Finding a chosen electron affinity among films with (010) faces

The target is an electron affinity of 2.350 eV, within 0.070 eV. There are 9 films with (010) faces to choose from. Candidates are calculated one by one, using HSE06@PBE in GPAW. The geometries were not relaxed in this step. They had been relaxed with r2SCAN before.

Earlier calculations give the band gap of each candidate. The table lists them.

\begin{tabular}{lrrr}
\hline
candidate & crystal structure & film & band gap (eV) \\
\hline
MgZn2O3(010) & Imm2 & 9.7 Å & 3.511 \\
AlGa3As3P(010) & Cm & 7.9 Å & 1.746 \\
YNbO4(010) & C2/c & 5.5 Å & 5.948 \\
SrSO3(010) & P2\_1/m & 7.9 Å & 5.198 \\
Al4GaAs5(010) & Cm & 8.0 Å & 1.854 \\
Cd2HgTe2S(010) & Imm2 & 8.9 Å & 1.437 \\
AlGa2InP4(010) & Cm & 3.9 Å & 2.762 \\
GeSnTe2(010) & Cm & 12.9 Å & 1.001 \\
TlBS3(010) & P2\_1/c & 5.9 Å & 3.091 \\
\hline
\end{tabular}

Earlier results for films with (010) faces show a trend. Those with a larger band gap mostly have a smaller electron affinity. This guides the choice. Start with GeSnTe2(010). The calculation gives 3.888 eV. The value is too high. The next crystal, MgZn2O3(010), has a larger band gap: 3.511 eV. It gives 4.090 eV. This step went the wrong way. MgZn2O3(010) was chosen for its band gap, but the result moved away. The band gap alone does not decide. The search continues. Since the result is too high, the next candidate has a larger band gap. I chose YNbO4(010) (5.948 eV), which gives 2.380 eV. The value lies within the tolerance. The crystal we wanted has been found.